Biaxial strain in the (100) plane required for a target density in Sr2TiRuO6 (P4/mmm)

The target is a density of 5.49 g/cm³ for Sr2TiRuO6 (P4/mmm), within 0.01 g/cm³, and the setting to be found is the biaxial strain in the (100) plane. All runs use PET-OMat-S in UPET. Only the settings 0, +1.2, +2.4 and +3.6 % can be used for the calculations.

We start at +3.6 %, which gives 5.40 g/cm³. With the result too low, the choice of the next setting follows from the fact that stretching a crystal usually lowers its density. Running +2.4 % gives 5.49 g/cm³. The value falls within the tolerance of the target, which completes the search in two runs.